Finding the biaxial strain in the (001) plane at which VAg3O4 (C2/c) reaches a target maximum zone-centre phonon frequency without LO shift

This search varies the biaxial strain in the (001) plane for VAg3O4 (C2/c) until its maximum zone-centre phonon frequency without LO shift comes within 0.8 cm⁻¹ of 792.4 cm⁻¹. Each run uses PBEsol in the unnamed plane-wave code. Runs are possible only at -2.25, -1.5, -0.75 and 0 %.

The first run, at 0 %, gives 808.3 cm⁻¹. The first run uses the setting at one end of the range and gives a value that is too high. Only settings on one side remain, so -0.75 % comes next. It gives 803.2 cm⁻¹. The linear estimate from the last two runs is about -2.34 %. We run at -2.25 %, the closest available setting, and get 792.6 cm⁻¹. The value falls within the tolerance. No further run is needed.